## Finding the biaxial strain in the (001) plane that gives ZrHfNb2O8 (Amm2) a chosen density

The task here is to find the biaxial strain in the (001) plane that brings the density of ZrHfNb2O8 (Amm2) to 7.85 g/cm³, with a tolerance of 0.02 g/cm³. The answer comes from calculations with PBEsol using VASP. Calculations are available only at the following settings: -2, -1, 0, +1 and +2 %.

The search begins at 0 %, where the result is 7.61 g/cm³. The value so far is too low. Since stretching a crystal usually lowers its density, the next setting should lie on the side this indicates, so we try -2 %. It gives 7.84 g/cm³. The result lies within the tolerance, so no further runs are needed.